Locating a target volume per atom for HfCo5NiGe6 (Cmm2) by varying the pressure

For HfCo5NiGe6 (Cmm2), the aim is a volume per atom of 12.7 Å³, within 0.1 Å³, and the quantity to be varied is the pressure. The calculations were carried out at the MACE-MPA-0 level in MACE. Calculations are, however, available only at 0, 5, 10 and 15 GPa, so the answer must be drawn from these settings alone.

The calculation at 0 GPa returns 13.4 Å³. 10 GPa is the setting taken next. The reasoning is straightforward: the value is at present too high, and pressure lowers the volume per atom. At 10 GPa the calculation gives 12.7 Å³. This agrees with the target of 12.7 Å³ to within the tolerance, and the search ends after two runs.